To establish the biaxial strain in the (001) plane that gives FeNiPt2 (P4/mmm) a volume per atom of 13.56 Å³ (tolerance 0.03 Å³), a series of PET-OMat-S calculations was performed with UPET 0.3.1. Runs are available at -1.5, -0.75, 0, +0.75 and +1.5 % and at no other settings.

The search started at 0 %, where the value obtained was 13.67 Å³.

The current result was too high, and given that stretching a crystal usually gives it more volume, the appropriate next setting was -1.5 %. This run returned 13.18 Å³.

Since the target falls between the values obtained at -1.5 % and 0 %, we chose -0.75 %, which lies between them, and obtained 13.55 Å³.

The result is within the tolerance, and no further runs were needed. In total the search took three runs.